For FeCo2Ni5 (Pm), which share of Ni replaced by Pd gives a lattice parameter a of 5.3063 Å, within 0.0050 Å? Each run is an EAM calculation in LAMMPS. Runs can be made only at 0, 40, 60, 80 and 100 %. Settings in between cannot be run.

The first run is at 40 %. It gives 5.1726 Å. Too low. A single run cannot tell which way to go. The next run is at 60 %: 5.3098 Å. The target was 5.3063 Å. This result is within the tolerance, so the search ends.